The aim is the biaxial strain in the (0001) plane that brings the mean nearest-neighbour distance of GaInAs2 (P3m1) to 2.5053 Å, within 0.0010 Å. Calculations with r2SCAN in the unnamed code answer this. Calculations are available only at -1.6, -0.8, 0, +0.8 and +1.6 %.

A first run at 0 % gives 2.5189 Å. −1.6 % is chosen next because the value is too high and stretching a crystal usually moves its atoms apart. It gives 2.5053 Å. The target of 2.5053 Å is thus met within tolerance, after two runs.